**Finding a crystal with a target formation energy among crystals that contain indium**

Which of 11 crystals that contain indium has a formation energy of -0.20 eV/atom, within 0.03 eV/atom? The formation energy is computed one candidate at a time with PBEsol in VASP. Earlier calculations give the mean nearest-neighbour distance of each candidate:

```json
[
  {"candidate": "Al4GaInAs6", "structure": "C222", "mean nearest-neighbour distance (Å)": 2.47},
  {"candidate": "In5As2P3", "structure": "Imm2", "mean nearest-neighbour distance (Å)": 2.56},
  {"candidate": "ScAl5In2N8", "structure": "P2/m", "mean nearest-neighbour distance (Å)": 2.08},
  {"candidate": "Al2InAs2P", "structure": "Cm", "mean nearest-neighbour distance (Å)": 2.43},
  {"candidate": "AlIn3Cu2Au2Te8", "structure": "C2", "mean nearest-neighbour distance (Å)": 2.63},
  {"candidate": "Sc3AlIn3N7", "structure": "Cm", "mean nearest-neighbour distance (Å)": 2.19},
  {"candidate": "Ga5InAs6", "structure": "Pmm2", "mean nearest-neighbour distance (Å)": 2.47},
  {"candidate": "CaIn2", "structure": "P6_3/mmc", "mean nearest-neighbour distance (Å)": 3.01},
  {"candidate": "Ga3In4Sb4As3", "structure": "Cm", "mean nearest-neighbour distance (Å)": 2.60},
  {"candidate": "InTe", "structure": "zinc blende", "mean nearest-neighbour distance (Å)": 3.00},
  {"candidate": "TiInF4", "structure": "P-43m", "mean nearest-neighbour distance (Å)": 1.97}
]
```

Going by past results for crystals that contain indium, those with a larger mean nearest-neighbour distance mostly show a higher formation energy, and the candidate is chosen accordingly.

Starting with InTe: -0.02 eV/atom.

Too high. A smaller mean nearest-neighbour distance should help, so AlIn3Cu2Au2Te8 (2.63 Å) comes next and yields -0.21 eV/atom.

It matches -0.20 eV/atom, which ends the search after two runs.